**Band gap across crystals that contain caesium**

Goal: find, among 12 crystals that contain caesium, a crystal whose band gap is 2.80 eV within 0.20 eV. Calculations use TPSS in VASP 6.6.1, one candidate at a time. Structures were relaxed beforehand with PBE.

Below, each candidate with its mean atomic mass, which is known beforehand.

```
candidate             mean atomic mass (u)
CsPbBr2Cl (P4/mmm)                     107
Cs2CdFeC6N6 (Fm-3m)                     37
Cs2AgPdF6 (Fm-3m)                       59
CsCdBr3 (P6_3/mmc)                      97
CsRbSnCl6 (F-43m)                       61
Cs2SnPbCl6 (P4/mmm)                     80
CsGeI3 (P4/mbm)                        117
Cs2NaLiSiO4 (P1)                        43
CsPbIF2 (Pmmm)                         101
CsRbSnBr2Cl4 (I-4m2)                    71
Cs2Li2SiO4 (P-1)                        41
Cs2AuPtO6 (Fm-3m)                       75
```

Among crystals that contain caesium, a higher mean atomic mass has mostly gone with a smaller band gap in earlier results, so the choice is made with that in mind.

CsRbSnBr2Cl4 is calculated first and gives 2.26 eV.

The result lies below the target, so the search moves to a lower mean atomic mass. CsRbSnCl6, at 61 u, gives 2.85 eV.

This is the crystal we were looking for, so the search stops here.